Task: find the share of Se replaced by Te that brings the lattice parameter a of GaSe (single layer) to 3.820 Å. The result may deviate by 0.020 Å. We compute with PET-OMAD-S+D3(BJ) in UPET 0.3.1. We can run the calculation at 0, 33.3, 50, 83.3 and 100 %, and at no other setting.

First run: at 0 %, the value is 3.711 Å. An extreme setting was tried first. The value there is too low. Only one direction is left open. Setting 33.3 % is run next. It yields 3.811 Å. The target of 3.820 Å is met within the tolerance. The search stops here.